# Screening crystals that contain silicon by effective hole mass

Using VASP with PBE, the effective hole mass is calculated for one candidate at a time, to find which of 15 crystals that contain silicon has a value of 2.28 mₑ, within 0.08 mₑ.

From previous calculations, the minimum direct gap is known for all of the candidates. These values are collected in the table.

```
candidate  structure  minimum direct gap (eV)
Si3CO8            C2                    5.773
Si4GeC5           Cm                    2.017
TiSi2C3        I-4m2                    0.850
ZrSi3O8          R3m                    4.516
Si9Sn            I-4                    1.197
Si5Sn           Imm2                    0.585
ZnSiAs2        I-42d                    0.874
Zr2HfSiO8        I-4                    4.157
SiGeSn2O8       C2/m                    1.114
Zr2SiGeO8       Imm2                    2.197
ZrSiO4          Cmmm                    1.401
SiAs2O5       Cmc2_1                    3.123
SiGePb2C4       P3m1                    0.305
Si5Ge           P2/m                    0.674
Si5GeSnC5         P3                    1.870
```

For crystals that contain silicon, previous calculations suggest that a larger minimum direct gap usually goes together with a larger effective hole mass. The search made use of this trend.

1. The first candidate is ZnSiAs2, and its effective hole mass comes out as 0.13 mₑ.
2. The value is too low. The next choice is therefore ZrSi3O8, which has a larger minimum direct gap of 4.516 eV, and its result is 1.70 mₑ.
3. This is too low, so the next candidate has a larger minimum direct gap: Si3CO8, with 5.773 eV. It gives 2.25 mₑ.

With this value inside the tolerance, this crystal is the one that was looked for.